Matching a required electron affinity within a set of single layers

Search over 11 single layers for an electron affinity of 3.63 eV, to within 0.07 eV. Calculations: PBE0@PBE in GPAW, one crystal at a time. These calculations use geometries relaxed earlier with r2SCAN+D3(BJ).

Table of band gaps for the candidates, taken from earlier calculations:

```
candidate,band gap (eV)
Bi3SbTe6,1.914
HfSeS,2.346
ZrIN,3.251
Bi2Se3,2.033
Zr2Se3S,2.137
MgH2O2,5.638
As2Se3,3.307
GeSn3S8,2.733
PbI2,3.969
Bi2Sb2Te5S,1.665
Zr2PtSnS8,2.491
```

Earlier results for single layers show that those with a larger band gap mostly have a smaller electron affinity. Used this to choose the next candidate. For PbI2, taken first, the calculated electron affinity is 3.27 eV. The value is too low, so the next pick has a smaller band gap. As2Se3, with 3.307 eV, gives 3.02 eV. Against the rule of thumb, As2Se3 ends up further from the target. Evidently the band gap alone does not decide it. Continuing the search. Going to a smaller band gap because the value is too low: GeSn3S8, band gap 2.733 eV, result 4.84 eV. The last two results, joined by a straight line, meet the target at a band gap of about 3.115 eV. Of the remaining crystals, ZrIN (3.251 eV) is closest. It gives 3.60 eV. This crystal meets the target of 3.63 eV. Search ended after four runs.